One at a time, 9 crystals of four elements are calculated with vdW-DF-C09 in SIESTA 5.4.2 until one shows a mean nearest-neighbour distance of 1.843 Å, within 0.020 Å.

Listed below is the mean atomic mass of every candidate, which is known in advance.

\begin{tabular}{lrr}
\hline
candidate & structure & mean atomic mass (u) \\
\hline
In3AgSb2Te2 & P-4m2 & 119 \\
TaNb2VO10 & Pm & 41 \\
FeMoBiP & Pm & 98 \\
LaTi2SbO6 & Cm & 45 \\
Al2CuPSe2 & I-4m2 & 51 \\
GaSb3Te2S4 & Cm & 82 \\
Zr5AlSiC3 & R3m & 55 \\
In2BAsP2 & I-4m2 & 63 \\
Ni2PdRu2Si10 & R3m & 47 \\
\hline
\end{tabular}

The choice is guided by earlier results for crystals of four elements: in these, a higher mean atomic mass mostly comes with a larger mean nearest-neighbour distance.

The first candidate is Zr5AlSiC3, and its mean nearest-neighbour distance comes out as 2.415 Å. With the result above the target, LaTi2SbO6 is chosen for its lower mean atomic mass of 45 u. It gives 2.041 Å. Too high a result calls for a lower mean atomic mass, and TaNb2VO10, with 41 u, gives 1.833 Å. Since this is within the tolerance of the target value, this crystal is the one that was looked for, found after three runs.